The target is a lattice parameter a of 3.9766 Å for CuPd2Sn (P4/mmm), within 0.0020 Å, and the variable to adjust is the pressure. Each run was a calculation with r2SCAN in the unnamed plane-wave code. Because the available runs cover just 0, 2, 4 and 6 GPa, the question can only be answered to the resolution of these settings.

At 0 GPa, the first calculation gives 4.0107 Å. It is known that pressure usually shortens the lattice parameters. As the result up to this point was too high, this pointed towards 2 GPa, which gave 3.9935 Å.

A straight line through the last two runs reaches the target at about 4.0 GPa. The nearest available setting is 4 GPa, which gives 3.9772 Å. This is close enough to 3.9766 Å to meet the tolerance, and so the search ended.